## Finding the thickness of a film with (110) faces at which AlN (zinc blende) reaches a target electron affinity

We look for the thickness of a film with (110) faces that brings the electron affinity of AlN (zinc blende) to 3.17 eV (tolerance 0.03 eV), calculating with PBE+D3 in SIESTA. Keep in mind that runs are restricted to 4.6, 6.2, 7.7 and 9.3 Å.

Run one is at 9.3 Å and yields 3.06 eV.

We started at the end of the range, and the result came out too low. That leaves settings on one side only. Next is 7.7 Å, which gives 3.16 eV. Good enough. The search is finished.